I looked for the pressure at which Zr4HfO10 (R-3m) has a minimum direct gap of 3.76 eV, allowing 0.01 eV either way, and used PBEsol in the unnamed plane-wave code for every run. The available settings are 0, 4, 8 and 12 GPa. No runs are possible between or beyond these values.

I began with a run at 8 GPa and got 3.81 eV.

The value is too high, and one run alone does not show the direction. A second run at 4 GPa gave 3.76 eV.

Since this lies within the tolerance, no further runs were needed. The search took two runs in total.